**Screening crystals of two elements for a chosen cohesive energy**

Among 10 crystals of two elements, we look for a cohesive energy of 2.780 eV/atom within 0.040 eV/atom. Candidates are run one after another, with Hartree-Fock in VASP 6.6.1. Geometries were taken from an earlier relaxation with AFQMC. We already have the mean atomic mass for each crystal, listed below.

```
candidate            mean atomic mass (u)
CdS (zinc blende)                    72.2
SrO (rock salt)                      51.8
BeO (rock salt)                      12.5
BP (zinc blende)                     20.9
AlN (zinc blende)                    20.5
MgS (rock salt)                      28.2
BaO (rock salt)                      76.7
CaO (rock salt)                      28.0
MgO (rock salt)                      20.2
Be2C (antifluorite)                  10.0
```

We use a trend from earlier results for crystals of two elements: where the mean atomic mass is higher, the cohesive energy is mostly lower.

1. The first candidate is CdS. Its cohesive energy comes out as 1.756 eV/atom.
2. This is too low, so we pick a crystal with a lower mean atomic mass: MgS, at 28.2 u. It gives 2.760 eV/atom.

This is the crystal we wanted. We stop here.